The question is which pressure gives Ni6Pt2Si7Ge (Pm) a lattice parameter b of 3.378 Å, within a tolerance of 0.004 Å. Each step is a calculation with PBE, carried out in the unnamed plane-wave code. Runs are available at 0, 5, 10 and 15 GPa and at no other settings.

At 0 GPa, the opening run comes out at 3.434 Å.

So far the result is too high. Physics offers a guide here: pressure usually shortens the lattice parameters. Following that hint, the next run uses 10 GPa and yields 3.378 Å. That is within the tolerance, so the search ends there, after two runs.